The aim is to find, among 11 crystals that contain aluminium, a crystal whose maximum zone-centre phonon frequency without LO shift is 555.84 cm⁻¹ within 20.00 cm⁻¹. Each candidate is calculated in turn with PBEsol in the unnamed plane-wave code.

For each candidate, the volume per atom has been calculated before. These values are summarised in the table that follows.

| candidate | volume per atom (Å³) |
|---|---|
| LaYAl2O6 (Imm2) | 10.475 |
| Al2O3 (R-3) | 8.996 |
| AlCuAg (half-Heusler) | 16.522 |
| BaAl2AuGe (I4mm) | 21.799 |
| RbKAl2Br8 (Cmmm) | 31.715 |
| Al5B3N8 (Pm) | 8.680 |
| Al3Te4 (Fd-3m) | 27.537 |
| AlAgS2 (P6_3/mmc) | 19.274 |
| Hf3Al2WC2 (P3m1) | 15.290 |
| AlInCO (P3m1) | 14.139 |
| Al4GaIr5 (P4/mmm) | 13.443 |

Among crystals that contain aluminium, a larger volume per atom mostly goes with a lower maximum zone-centre phonon frequency without LO shift. This is known from earlier results. We use it to choose the next candidate.

For LaYAl2O6, the first candidate, the maximum zone-centre phonon frequency without LO shift is 746.70 cm⁻¹.

This result is too high, so the next candidate should have a larger volume per atom. It is AlCuAg, with a volume per atom of 16.522 Å³, and gives 243.40 cm⁻¹.

From a straight line through the last two results, the target lies at a volume per atom of about 12.768 Å³. The next candidate is Al4GaIr5, with 13.443 Å³. Its result is 427.96 cm⁻¹.

The search ended without a match after three runs. Based on the results so far and the search rule, the sought crystal should have a volume per atom between 10.475 Å³ and 13.443 Å³. None of the untried candidates falls in this range. The closest result was that of Al4GaIr5, with 427.96 cm⁻¹.